The task: find, among 16 crystals that contain zinc, a crystal whose band gap is 3.490 eV, within 0.200 eV. Each candidate gets its own HSE06 calculation in VASP 6.6.1. All structures here are relaxed beforehand with PBEsol. Below we list the mean atomic mass of the candidates, known beforehand.

| candidate | structure | mean atomic mass (u) |
|---|---|---|
| MgZn3S4 | P3m1 | 44 |
| Zn3CuO4 | Pm-3m | 40 |
| Zn2Cd4Se3S3 | P3m1 | 76 |
| MgZnGe2O6 | Cm | 33 |
| Mg2Zn2SiGeO8 | Imm2 | 29 |
| ZnAg2SnS4 | Ama2 | 66 |
| MgZnSiO4 | Imma | 26 |
| LiZnPTe4 | I-4 | 88 |
| ZnRh2O4 | spinel | 48 |
| Zn2MoSiO7 | Cm | 33 |
| Zn3Al3As2PS3 | Cm | 46 |
| MgZnCd2Te4 | Cm | 103 |
| ZnPb3Se4 | P3m1 | 125 |
| Zn4As2S | P3m1 | 63 |
| MgZnSe2 | P6_3mc | 62 |
| Zn3Hg3SeS5 | P3m1 | 86 |

Earlier results on crystals that contain zinc point to a trend: where the mean atomic mass is higher, the band gap is mostly smaller. This trend guides the choice.

The first candidate is Zn2Cd4Se3S3. It gives 1.812 eV.

Too low. A lower mean atomic mass should help, so we try MgZn3S4 (44 u) and get 3.584 eV.

With this crystal the search is complete after two runs, since it is the one we are looking for.